This section finds the strain along [1-100] under uniaxial stress that gives GaS (P6_3/mmc) a uniaxial stress of 0.9 GPa, within 0.2 GPa. All runs used PBE+D3(BJ) as implemented in VASP 6.6.1. Only -1.5, -0.75, +0.75 and +1.5 % are available as settings for the runs.

At -1.5 %, the result is -1.6 GPa. It is known that more stretching needs more tensile stress. The result so far was too low, so the next setting was +0.75 %. This gave 0.8 GPa. The result is close enough to 0.9 GPa, so no further runs were needed.